We have 10 crystals that contain gallium and want one whose band gap is 1.19 eV, give or take 0.03 eV. The band gap is calculated with GPAW at the SCAN level, one crystal at a time. Before these calculations, the crystal structures were relaxed with a different method, PBE+D3(BJ).

The mean atomic mass is already known for all the candidates. It is listed below.

```
candidate  structure  mean atomic mass (u)
GaBiCS           R3m                  80.7
Ga4Te2SeS         Cm                  80.6
Ga2SeS         P-6m2                  62.6
GaSe          P6_3mc                  74.3
GaSe        P6_3/mmc                  74.3
GaInTeSe         R3m                  97.8
GaInSe2       P6_3mc                  85.6
GaTe             R3m                  98.7
GaBPN          P-6m2                  31.4
Ga3Se2S           Cm                  66.5
```

We can use earlier results for crystals that contain gallium here: those with a higher mean atomic mass mostly have a smaller band gap, so this guides the choice.

The search starts with Ga3Se2S, for which we obtain 1.42 eV.

Since the value is too high, we look for a higher mean atomic mass. Ga4Te2SeS has 80.6 u, and its result is 0.72 eV.

Too low. Following the rule of thumb, we move to a lower mean atomic mass and try GaSe (P6_3mc) (74.3 u), which gives 1.18 eV.

This lies within the tolerance, so we have found our crystal after three runs.